Among 11 crystals that contain oxygen, a crystal with an elastic constant C44 of 87.6 GPa, within 3.0 GPa, is sought. The candidates are calculated individually with SevenNet-0+D3(BJ) in SevenNet.

Earlier calculations provide the formation energy for every candidate, as given in the following table.

| candidate | structure | formation energy (eV/atom) |
|---|---|---|
| CdO | zinc blende | −1.04 |
| LuIn3O6 | R3 | −2.20 |
| Ba2AgSbO6 | I4/m | −1.81 |
| ScGa2BiO6 | R3 | −2.17 |
| GaInO3 | R-3 | −1.79 |
| Lu4Ti3O12 | R-3 | −3.47 |
| Ba2TaAlO6 | P4/mmm | −3.08 |
| ZnCdSiGeO6 | R3 | −1.87 |
| Mg2TiSiO6 | R3 | −2.92 |
| Lu2AlGaO6 | R3 | −3.06 |
| Sc2AsPO8 | I-4m2 | −2.67 |

Previous calculations on crystals that contain oxygen show that a lower elastic constant C44 is mostly found together with a higher formation energy. The next candidate is chosen with this in mind.

ScGa2BiO6 is calculated first. Its elastic constant C44 is 57.2 GPa. The value lies below the target. Moving to a lower formation energy, the next choice is Mg2TiSiO6 (formation energy: −2.92 eV/atom), with the result 79.2 GPa. From the last two results, a straight line indicates a formation energy of roughly −3.21 eV/atom. Ba2TaAlO6, whose formation energy of −3.08 eV/atom is nearest among those left, gives 112.7 GPa. A linear estimate places the target at a formation energy of about −2.96 eV/atom. The closest remaining choice, Lu2AlGaO6 with −3.06 eV/atom, returns 79.7 GPa. For the target of 87.6 GPa, the formation energy should lie between −3.08 eV/atom and −3.06 eV/atom, according to the results obtained and the rule applied throughout the search. No untried candidate falls within that window, and the search therefore ends here without a result. The closest value, 79.7 GPa, was found for Lu2AlGaO6.